## Finding a crystal with a given formation energy among crystals that contain sulfur

The aim is to find which of 11 crystals that contain sulfur has a formation energy of −0.37 eV/atom, within 0.04 eV/atom. The formation energy is calculated with MACE-MPA-0+D3(BJ) in MACE, one candidate at a time.

The mean atomic mass is already known for each candidate and is listed in the following table.

```
candidate      structure  mean atomic mass (u)
Sn5SeS9             P3m1                 64.07
Al8Te2Se3S3         P3m1                 50.26
AlIn7Te2Se3S3       P3m1                 88.69
Mg3SeS2             P3m1                 36.00
LaSc3S6             Imm2                 46.61
Zr3Se4S2            C2/m                 72.63
Bi2Te2S             R-3m                141.04
Li4Nb4S7O             Cm                 39.99
AlGaS3            Pmn2_1                 38.58
SnS2              P6_3mc                 60.94
In4SeS3              R3m                 79.30
```

Earlier results for crystals that contain sulfur show that those with a higher mean atomic mass mostly have a higher formation energy. This trend guides the choice of the next candidate.

The search starts with LaSc3S6. Its calculated formation energy is −2.00 eV/atom. The result lies below the target, so the next choice is Bi2Te2S, with a higher mean atomic mass of 141.04 u. This gives −0.35 eV/atom. This is the crystal the search was looking for, so no further candidates need to be checked.